The problem is to find the biaxial strain in the (0001) plane at which the Fermi velocity of Hf2CN (R-3m) reaches 9.790 ×10⁵ m/s, within 0.005 ×10⁵ m/s. Calculations with LAK in VASP 6.6.1 are used to answer it. All structures entered the calculations in the form obtained from an earlier relaxation with PBEsol. Only the settings -1, -0.5, 0, +0.5 and +1 % may be used for runs. Intermediate values are not accessible.

Starting at 0 %, we obtain 9.754 ×10⁵ m/s.

This is too low. With a single run the direction is not yet known, so a second run is made at −1 %. It gives 9.793 ×10⁵ m/s.

This agrees with the target within the tolerance, and the search concludes.

For reference, interpolation between the runs gives about −0.923 % as the setting for exactly 9.790 ×10⁵ m/s.